The question is which of 15 crystals that contain scandium has an elastic constant C13 of 43.60 GPa, within 2.00 GPa. The elastic constant C13 is calculated with MACE-MPA-0 in MACE, one candidate at a time.

Earlier calculations give the mean nearest-neighbour distance for each candidate, as shown below.

```
candidate          mean nearest-neighbour distance (Å)
La3ScO6 (R3)                                    2.2427
HoScSb2 (R-3m)                                  2.9893
Sc2AlCo (P4/mmm)                                2.7704
LuScAs2O8 (I-4m2)                               1.8040
ScCuSn2O6 (R3)                                  2.0578
Sc6VTe2 (P-62m)                                 2.8771
Sc5GaN6 (P-3m1)                                 2.2222
ScAgSi (P-62m)                                  2.6880
CeScO3 (P3m1)                                   2.1887
LaSc2AlO6 (R3)                                  2.0283
YScAl2O6 (P4/mmm)                               1.9798
Y2ScAlN4 (R-3m)                                 2.2747
ScAlGaInS6 (R3)                                 2.4616
ScNi4N5 (P4/mmm)                                1.7960
ScIn3O6 (P-3m1)                                 2.1453
```

Earlier results for crystals that contain scandium show that those with a larger mean nearest-neighbour distance mostly have a lower elastic constant C13, and this trend guided the choice.

1. A calculation for Sc6VTe2, the first candidate, yields 47.96 GPa.
2. Too high a value calls for a larger mean nearest-neighbour distance, so HoScSb2, with 2.9893 Å, follows and gives 44.97 GPa.

Its result meets the target of 43.60 GPa within the tolerance, which identifies it as the crystal sought.